Search over biaxial strain in the (0001) plane for a target mean nearest-neighbour distance in Ga2Ge3Te6 (R3m)

We asked at which biaxial strain in the (0001) plane the mean nearest-neighbour distance of Ga2Ge3Te6 (R3m) reaches 2.8318 Å, to within 0.0020 Å, and answered this with rev-vdW-DF2 calculations in VASP. Runs could be performed only at 0, +1, +2 and +3 %.

The search begins at 0 %, with a result of 2.8190 Å. At this point the value is too low. It is known that stretching a crystal usually moves its atoms apart. Following this, we chose +1 %, which gives 2.8314 Å. With 2.8314 Å at +1 %, the target is met, after two runs.